Effective hole mass across crystals of space group P3m1: finding a suitable candidate

We look among 8 crystals of space group P3m1 for one with an effective hole mass of 0.682 mₑ, to within 0.009 mₑ. Each candidate is calculated separately with GLLB-SC in GPAW. Keep in mind that the geometries come from an earlier relaxation with HSE06.

The band gaps of the candidates, known from earlier calculations, are as follows:

| candidate | band gap (eV) |
|---|---|
| AgGaS2 | 1.817 |
| GaInP2 | 1.157 |
| ZnHgPbSe3 | 1.297 |
| ZnSnPbSe3 | 1.465 |
| ZnBePbSe3 | 1.209 |
| MgCdS2 | 3.629 |
| MgZnPbSe3 | 2.413 |
| ZnCdPbSe3 | 2.042 |

Earlier results for crystals of space group P3m1 show that those with a larger band gap mostly have a larger effective hole mass. We use this to guide the choice of the next candidate. Run 1: ZnSnPbSe3, giving 0.604 mₑ. To bring the value up toward the target, we try a larger band gap. AgGaS2, at 1.817 eV, gives 0.593 mₑ. With AgGaS2, the value moved further from the target, which the rule of thumb did not predict. Band gap alone is not enough, so we keep searching. Since the value is too low, the next choice is MgZnPbSe3, whose band gap of 2.413 eV is larger. It yields 0.730 mₑ. The last two results, joined by a straight line, indicate a band gap of about 2.204 eV. The next candidate is therefore ZnCdPbSe3, whose band gap of 2.042 eV is closest, and the calculation gives 0.686 mₑ. This is close enough to the target, and the search among the candidates ends here after four runs.